Calculations with PET-OMat-S in UPET are run on one candidate at a time to find which of 15 crystals of space group Cm has a Debye temperature of 918.7 K, within 30.0 K.

Earlier calculations supply the mean nearest-neighbour distance of the candidates, and the table below gathers these values.

| candidate | mean nearest-neighbour distance (Å) |
|---|---|
| Au4AsP5 | 2.30 |
| Ge13C3 | 2.22 |
| ScAl2B5N8 | 1.66 |
| Co3NiRuSi10 | 2.31 |
| Sn4TeSe2S5 | 2.66 |
| TiTa3Nb2C3 | 2.18 |
| Al5InAs5P | 2.46 |
| Al3InSb3As | 2.62 |
| CrAlB3 | 1.95 |
| Si7GeSn4 | 2.48 |
| YSc3GaN5 | 2.20 |
| K4Na2Al2As3P | 2.85 |
| Sc3AlIn2N6 | 2.19 |
| NbPdW2Si5 | 2.61 |
| Zn4Al5Au | 2.62 |

Among crystals of space group Cm, earlier results indicate that a larger mean nearest-neighbour distance mostly goes with a lower Debye temperature, so the search was steered by the mean nearest-neighbour distance of each candidate. The first candidate is Au4AsP5, which gives 227.5 K. That result is too low, so the next candidate is a crystal with a smaller mean nearest-neighbour distance: ScAl2B5N8, whose mean nearest-neighbour distance is 1.66 Å. It gives 960.8 K. To bring the value down, the search turns to CrAlB3, which has a larger mean nearest-neighbour distance of 1.95 Å. Its result is 934.3 K. This crystal is therefore the one the search was looking for, found after three runs.